### A crystal with the wanted density among crystals of space group P6/mmm

The question is which of 13 crystals of space group P6/mmm has a density of 8.1 g/cm³, within 0.2 g/cm³. I calculate the density with PBEsol in GPAW 26.7.0, one candidate at a time. I start from the known mean atomic mass of the candidates, listed here.

| candidate | mean atomic mass (u) |
|---|---|
| SrPt5 | 177.2 |
| KZn9Co2 | 62.1 |
| ZnCo | 62.2 |
| SrNi5 | 63.5 |
| SrPd5 | 103.3 |
| TiB2 | 23.2 |
| LaH2F | 40.0 |
| CuSn | 91.1 |
| AlB2 | 16.2 |
| LaNi2 | 85.4 |
| In | 114.8 |
| Mg2ReB6 | 33.3 |
| YCo4B | 55.9 |

Among crystals of space group P6/mmm, a higher mean atomic mass mostly goes with a higher density, according to earlier results. That guides which candidate I try. For SrNi5, the first candidate, the density comes out at 7.6 g/cm³. Too low, so I move to a higher mean atomic mass. LaNi2 has 85.4 u and comes out at 7.7 g/cm³. From the last two results, a straight line gives about 173.0 u for the mean atomic mass. I take SrPt5 (177.2 u), the nearest candidate left, and get 16.0 g/cm³. The linear estimate from the last two results points to a mean atomic mass of about 89.8 u. CuSn is nearest among those left, with 91.1 u, and comes out at 8.1 g/cm³. That is within the tolerance, so this is the crystal the search was for.